Finding the biaxial strain in the (0001) plane that gives Zr3Mo3Si2 (R32) a desired density of states near the Fermi level

We want to find the biaxial strain in the (0001) plane at which Zr3Mo3Si2 (R32) has a density of states near the Fermi level of 1.04 states/eV per atom, to within 0.01 states/eV per atom, using PBEsol calculations in VASP 6.6.1. Calculations are available only at the following settings: -2, -1, 0, +1 and +2 %.

The first run, at 0 %, gives 1.07 states/eV per atom.

The value is too high, and the direction to move is not yet known, so a second run follows at -2 %. It yields 1.11 states/eV per atom.

Going in the opposite direction, to +2 %, gives 1.01 states/eV per atom, since the last step had led away from the target.

Drawing a straight line through the two most recent results, the target lies at roughly +0.8 %. At the nearest setting, +1 %, the result is 1.04 states/eV per atom.

With that, the target is met within the tolerance, and the search ends.